For Hf2BO (R-3m), we look for the share of B replaced by N at which the lattice parameter a comes to 3.270 Å, within 0.005 Å. Each run is a calculation with PBEsol in VASP. Calculations are available only at the following settings: 0, 25, 50, 75 and 100 %.

Our starting point is 75 %, which gives 3.209 Å.

The result is too low, but one run says nothing about the direction. A second run at 25 % gives 3.268 Å.

This lies close enough to the target, and we stop here.